Calculations with G0W0@PBE in VASP 6.6.1, one candidate at a time, are to find which of 10 crystals that contain selenium has a minimum direct gap of 3.28 eV within 0.04 eV. The geometries come from an earlier relaxation with PBE+D3(BJ). The candidates and their known mean atomic mass are these:

```
candidate           mean atomic mass (u)
Mo2SeS3 (P2_1/m)                   61.18
Hf4SeS7 (P3m1)                     84.78
Mo2Se3S (P-6m2)                    76.81
ZrSnSe2S2 (P3m1)                   72.00
ZnSe (zinc blende)                 72.18
Ga3InSe2S2 (P3m1)                  68.26
Ga2TeSe (P-6m2)                    86.50
Sn3Se4S2 (C2/m)                    81.79
Al2SeS (P-6m2)                     41.25
MoSe2 (R3m)                        84.63
```

For crystals that contain selenium, earlier results show that a higher mean atomic mass mostly goes with a smaller minimum direct gap, and this guides the choice.

Starting with Hf4SeS7, the result is 1.65 eV. The result is too low, which points to a lower mean atomic mass. The next candidate is therefore Mo2SeS3, with a mean atomic mass of 61.18 u, and it gives 1.61 eV. Against expectation from the mean atomic mass, the result for Mo2SeS3 lies further from the target. Further candidates follow. Since the result is too low, Al2SeS is taken next, with its lower mean atomic mass of 41.25 u. It gives 3.28 eV. The crystal sought is thus found, its value meeting the target of 3.28 eV within the tolerance.